## Setting the biaxial strain in the (0001) plane to obtain a target volume per atom for WS2 (P6_3/mmc)

Using tblite and GFN1-xTB, we look for the biaxial strain in the (0001) plane at which the calculated volume per atom of WS2 (P6_3/mmc) equals 17.085 Å³, allowing a deviation of 0.050 Å³. The set of possible settings is fixed: runs can be made at 0, +1.2, +2.4 and +3.6 %, but not at any other value.

A first run at +3.6 % gives a value of 18.088 Å³.

Our current result is too high, and we know that stretching a crystal usually gives it more volume. This tells us which side of the range to search, and the next run, with +1.2 %, gives 17.413 Å³.

A straight line through the last two runs reaches the target at about 0.0 %. The nearest available setting is 0 %, and it gives 17.075 Å³.

This result is within the tolerance, which completes the search.

For reference, all of these runs are collected in the following table in the order they were made.

```
strain (%)  volume per atom (Å³)
3.6                       18.088
1.2                       17.413
0                         17.075
```